**Finding the biaxial strain in the plane normal to [001] that gives Ga2O3 (C2/m) a chosen pressure**

The question now is at which biaxial strain in the plane normal to [001] the pressure of Ga2O3 (C2/m) reaches 4.0 GPa, to within 0.7 GPa. I answer it with PBE calculations in the unnamed code. Keep in mind that the only settings I am able to compute are -4.81, -1.97, -1.11 and +2.43 %.

My first calculation is at +2.43 %. It gives -5.0 GPa. I have a value that is too low. Because stretching a crystal lowers the pressure in it, the next setting to try is -1.11 %, and it yields 2.4 GPa. If the value changed linearly, the target would be reached at about -1.88 %. The closest available setting is -1.97 %. It gives 4.1 GPa. This is close enough to the target of 4.0 GPa, and the search ends after three runs.